The aim is to find the thickness of a film with (100) faces that brings the mean nearest-neighbour distance of Cs2CdCl4 (I4/mmm) to 2.8305 Å with a tolerance of 0.0030 Å. Calculations are carried out at the PBE level in GPAW. Runs are available exclusively at 5.4, 8.1, 10.8 and 13.4 Å, and no intermediate settings were examined.

The first calculation, at 10.8 Å, gives 2.8714 Å. With the result too high and only one point available, the trend cannot be inferred, so we also calculate at 13.4 Å, obtaining 2.8817 Å.

The last step went the wrong way, so 5.4 Å, on the other side, is tried next, returning 2.8302 Å. As this matches 2.8305 Å within the tolerance, the procedure is complete after three runs.